At which biaxial strain in the (100) plane does the density of CsP2H5O8 (P-1) come to 2.722 g/cm³, within 0.008 g/cm³? We answer this with PBEsol calculations in VASP 6.6.1. The available settings are limited to -1.5, 0, +1.5 and +3 %.

Starting at -1.5 % gives 2.838 g/cm³.

So far the result is too high, and stretching a crystal usually lowers its density. The search therefore moves to 0 %, giving 2.791 g/cm³.

The last two runs, joined by a straight line, point to about +2.2 %. The nearest setting available is +1.5 %, which gives 2.742 g/cm³.

The step helped but fell short, so we go further, to +3 %, which gives 2.700 g/cm³.

Neither +1.5 % nor +3 %, adjacent among the available settings, comes within tolerance of the target, although 2.722 g/cm³ lies between their results. The nearer one is +1.5 % (2.742 g/cm³). Interpolating linearly, the target would be reached at about +2.2 %.